For Ni3PtSi4 (Pmc2_1), which strain along [100] under uniaxial stress brings the uniaxial stress to 1.215 GPa, within 0.200 GPa? Each trial is a SevenNet-l3i5 calculation in SevenNet 0.13.0. The available settings are -2, -1, +1 and +2 %. There are no runs at any other setting.

The first run is at −1 % and gives −0.773 GPa. The value so far is too low. Since more stretching needs more tensile stress, the next setting to try is +1 %, on the side that this points to. It gives 0.818 GPa. The last step helped but fell short, so +2 % next. It gives 1.669 GPa. No available setting hits 1.215 GPa within the tolerance. The two neighbours +1 % and +2 % bracket it, and of these +1 % is closer, at 0.818 GPa. Linear interpolation between them puts the target at about +1.5 %.